The question is at which biaxial strain in the (010) plane the band gap of SiO2 (C222_1) reaches 6.32 eV. A tolerance of 0.01 eV is allowed. Calculations with r2SCAN in VASP 6.6.1 answer it. The search is limited to the settings 0, +0.8, +1.6 and +2.4 %.

At +2.4 %, the first run yields 6.20 eV. An extreme setting was tried first. The value there is too low. Only one direction is left open. Setting +1.6 % is run next. It yields 6.25 eV. The linear estimate from the last two runs is about +0.48 %. We run the nearest setting, +0.8 %. The result is 6.29 eV. A linear estimate puts the target at about +0.20 %. The closest setting we can use is 0 %. This yields 6.32 eV. The target of 6.32 eV is met within the tolerance. The search stops here.